Zr2AuBiO6 (P4/mmm): setting the mean nearest-neighbour distance by pressure

Calculations with PBEsol, run in GPAW, are used to find the pressure at which Zr2AuBiO6 (P4/mmm) has a mean nearest-neighbour distance of 2.169 Å to within 0.001 Å. Runs can be performed only at 0, 1.5, 3 and 6 GPa.

At 1.5 GPa, the first result is 2.186 Å. 6 GPa is chosen next because the value is too high and pressure usually brings the atoms closer together. It gives 2.169 Å. That is close enough to 2.169 Å, and the search finishes here.